## Finding the biaxial strain in the (0001) plane at which TiVO3 (R-3) reaches a set density

Search over biaxial strain in the (0001) plane for TiVO3 (R-3). Target density: 4.431 g/cm³ within 0.007 g/cm³. Each run is a SevenNet-0 calculation in SevenNet. The available settings are -2, -1, 0, +1 and +2 %. No others can be run.

Run 1, at -1 %: 4.497 g/cm³. The value so far is too high. It is known that stretching a crystal usually lowers its density. So the next setting is +1 %. It gives 4.427 g/cm³. The target was 4.431 g/cm³. This result is within the tolerance. No further runs are needed. By interpolation, the setting for exactly 4.431 g/cm³ is about +0.89 %.